## Locating a given formation energy among crystals of space group P-6m2 that contain carbon

This record addresses the following question: which of 11 crystals of space group P-6m2 that contain carbon has a formation energy of 0.3211 eV/atom, within 0.0400 eV/atom? The formation energy is calculated for one candidate at a time with r2SCAN+rVV10 in VASP.

The table below lists, for each candidate, the volume per atom obtained in earlier calculations.

| candidate | volume per atom (Å³) |
|---|---|
| SiSnC2 | 17.0 |
| GeSn2C | 20.7 |
| GeSiC2 | 15.2 |
| SiSn2C | 25.1 |
| GePbC2 | 17.7 |
| SiPb2C | 27.7 |
| Si2GeC | 20.8 |
| SiPbC2 | 18.2 |
| SiGe2C | 20.5 |
| GeSnC2 | 17.1 |
| HfSiC2 | 13.0 |

Earlier results for crystals of space group P-6m2 that contain carbon show that those with a larger volume per atom mostly have a higher formation energy. This guides the choice of the next candidate.

1. SiGe2C is taken first. Its formation energy comes out as 1.2555 eV/atom.
2. As the result exceeds the target, the next candidate should have a smaller volume per atom. HfSiC2, with 13.0 Å³, yields 0.3400 eV/atom.

With this result the target of 0.3211 eV/atom is met within the tolerance, and this crystal is therefore the answer.